**Finding a target mean nearest-neighbour distance among crystals that contain nickel**

Starting from 12 crystals that contain nickel, candidates were calculated one by one with PBE in SIESTA to find one with a mean nearest-neighbour distance of 2.548 Å, within 0.010 Å.

Each candidate's mean atomic mass was known beforehand, as listed here.

| candidate | structure | mean atomic mass (u) |
|---|---|---|
| AlCoNi | half-Heusler | 48.20 |
| Al2NiCu5 | R-3m | 53.80 |
| NiAgAsBr | R3m | 80.35 |
| CoNiPdRu | Pmmm | 81.28 |
| Li3MnNi3O8 | R-3m | 25.32 |
| CrFeNiPt | P4mm | 90.40 |
| Ti7NiSi8 | Pm | 38.65 |
| NiSi | P6_3/mmc | 43.39 |
| TiNiSiGe | Pm | 51.82 |
| NiCu7Ag2Pt2 | Pmmm | 92.45 |
| NiTc | P4/mmm | 77.85 |
| TiNiPt | Imm2 | 100.55 |

In earlier results for crystals that contain nickel, those with a higher mean atomic mass mostly also had a larger mean nearest-neighbour distance, and this trend guided the search. The search began with Li3MnNi3O8, whose mean nearest-neighbour distance came out as 1.958 Å. This was too low, so a crystal with a higher mean atomic mass came next: NiCu7Ag2Pt2, with a mean atomic mass of 92.45 u. It gave 2.602 Å. From the last two results, a straight line pointed to a mean atomic mass of about 86.82 u. The remaining crystal closest to this was CrFeNiPt, with 90.40 u. Its result was 2.548 Å. This was the crystal that had been looked for, and the search ended after three runs.